### Finding a wanted band gap among crystals of three elements

Using BLYP in VASP, the band gap is calculated for candidates from a set of 9 crystals of three elements, one after another, until one reaches 2.3 eV within 0.1 eV. The crystal structures were relaxed beforehand with a different method, PBEsol. Each candidate's mean atomic mass is known beforehand and appears in the following table.

| candidate | mean atomic mass (u) |
|---|---|
| TiNiTe4 (P2/m) | 102.83 |
| SiGe3O8 (P2/m) | 31.16 |
| HfSiO4 (Cmmm) | 45.10 |
| KNbO3 (P4mm) | 36.00 |
| Fe3RuC4 (R3) | 39.58 |
| ZrTiO4 (I-4m2) | 33.85 |
| SiGe2Sn (Cm) | 73.01 |
| VSnO2 (R-3m) | 50.41 |
| TaSbO5 (Pm) | 54.67 |

The choice is guided by earlier results for crystals of three elements, in which a higher mean atomic mass was mostly accompanied by a smaller band gap.

1. The search begins with KNbO3, and the calculation gives 1.6 eV.
2. The value falls short of the target. The next choice is SiGe3O8, which has a lower mean atomic mass of 31.16 u, and the calculation gives 2.2 eV.

That result is within the tolerance, so this is the crystal that was sought.